The goal is to find the pressure that gives CaO (rock salt) a band gap of 3.487 eV, within 0.004 eV. Calculations with PBEsol in Quantum ESPRESSO are used for this. Runs are possible only at the following settings: 0, 4, 8, 12 and 16 GPa.

The search begins at 0 GPa. Here the result is 3.550 eV. A value above the target at the end of the range leaves only one direction open. The run with 8 GPa comes next and gives 3.509 eV. A straight line through the last two runs reaches the target at about 12.3 GPa. The nearest available setting is 12 GPa. It gives 3.486 eV. This result is within the tolerance of the target. The search ends here.